### Finding the strain along [1-100] under uniaxial stress at which Hf3Ta2WN6 (P-6) has the desired density

This search concerns Hf3Ta2WN6 (P-6): which strain along [1-100] under uniaxial stress brings its density to 13.31 g/cm³, within 0.01 g/cm³? Each run is a calculation with PBE in VASP. Only the settings 0, +1.2, +2.4 and +3.6 % are available for runs.

The initial run at +2.4 % gives a value of 13.38 g/cm³. The value obtained is too high. Physically, stretching a crystal usually lowers its density. The search accordingly proceeds to +3.6 %, with a result of 13.31 g/cm³. This is within the tolerance, and the search ends here.